This section seeks the biaxial strain in the (010) plane for which Mg3Al2N4 (C2/c) attains a band gap of 5.005 eV, allowing a deviation of 0.009 eV. The band gap is calculated with GLLB-SC using GPAW. The calculations were performed on crystal structures that had first been relaxed with PBEsol. Runs were possible at -2.25, -1.5, -0.75 and 0 % only, and the discussion below is confined to these settings.

The first calculation, at -2.25 %, gives 5.113 eV. The value obtained at the extreme setting used first is too high. This leaves only the settings on one side to be examined, beginning with -1.5 %, for which the calculation gives 5.059 eV. From the last two runs, a linear estimate gives about -0.75 %. Of the available settings, -0.75 % lies closest, and it yields 5.003 eV. This lies within the tolerance, and the search therefore ends after three runs.